Finding a crystal with a required minimum direct gap among crystals that contain tin

Here we search 15 crystals that contain tin for one with a minimum direct gap of 2.4 eV, accepting a deviation of 0.1 eV. The calculations, made one candidate at a time, use PBE in VASP 6.6.1. The table below lists the mean nearest-neighbour distance of each candidate, as known from earlier calculations.

```
candidate,mean nearest-neighbour distance (Å)
Li2ZnSnS4 (I-42m),2.39
SnO2 (P6_3/mmc),1.93
Sn5Se2S3 (Imm2),2.82
Ge3Sn2Te5 (Cm),2.93
Ba3Ti2SnO9 (Cmmm),2.18
SnPbTeSe (R3m),3.10
MgSn2O3 (P3m1),2.12
CsRbSn2Br6 (P4/mmm),3.18
HfGeSn2O8 (Cm),2.00
Si5Sn (P31m),2.40
Hf2TiSnO8 (P-42m),1.98
HfSnO4 (P-3m1),1.94
SnSiO4 (Ima2),1.73
Li2SnTeO6 (R3),1.97
HfSnO4 (I4_1/a),2.03
```

For crystals that contain tin, earlier results suggest a simple rule: where the mean nearest-neighbour distance is larger, the minimum direct gap is mostly smaller. We let this rule guide the search.

For the first run we choose HfSnO4 (P-3m1), and obtain 2.1 eV. Because this is too low, the next run is for SnSiO4, a crystal with a smaller mean nearest-neighbour distance (1.73 Å). It yields 2.4 eV. This crystal therefore meets the target of 2.4 eV, and the search is complete. It took two runs.